Finding a crystal with the wanted maximum zone-centre phonon frequency without LO shift among crystals that contain aluminium

We search 14 crystals that contain aluminium for one with a maximum zone-centre phonon frequency without LO shift of 782.51 cm⁻¹, within 20.00 cm⁻¹, and calculate each candidate in turn with WC in SIESTA. The table below lists the volume per atom of each candidate from earlier calculations.

| candidate | structure | volume per atom (Å³) |
|---|---|---|
| Al2GaInSe6 | R3 | 22.3 |
| AlAs | wurtzite | 23.3 |
| Al2InCuO4 | P-6m2 | 10.9 |
| LiAlO2 | R-3m | 8.2 |
| Al2GaAs3 | P3m1 | 23.3 |
| AlInCu2O4 | P-3m1 | 11.9 |
| TaMnAlCo | F-43m | 12.8 |
| AlAuSn2 | P-3m1 | 23.1 |
| Al2NiRu | P4/mmm | 12.6 |
| NbAlO4 | P2/c | 10.1 |
| ZnAlSbSe | R3m | 26.6 |
| AlGaBi2 | P3m1 | 32.5 |
| LiAl | Fd-3m | 16.0 |
| Al2AgAsSe2 | I-4m2 | 24.2 |

Among crystals that contain aluminium, a larger volume per atom mostly goes with a lower maximum zone-centre phonon frequency without LO shift, according to earlier results. This guides which candidate we try.

1. The first candidate is ZnAlSbSe, and its maximum zone-centre phonon frequency without LO shift comes out as 344.83 cm⁻¹.
2. The value falls short, and Al2InCuO4 (volume per atom 10.9 Å³, which is smaller) comes next, giving 792.77 cm⁻¹.

So this crystal is the one we look for, found after two runs.